Finding the pressure at which the mean nearest-neighbour distance of FeNi3 (Cu3Au type) is 2.454 Å, within 0.001 Å, took several PBEsol calculations in GPAW, which I describe below. Bear in mind that the calculations can be set up at 0, 2.5, 5 and 7.5 GPa and at no other settings.

To begin with I tried 0 GPa, which gave 2.471 Å. The value so far was too high, and since pressure usually brings the atoms closer together, the next setting had to lie on the side that corrects this. I chose 5 GPa, which gave 2.454 Å. Since this lies within the tolerance, the search was complete after two runs.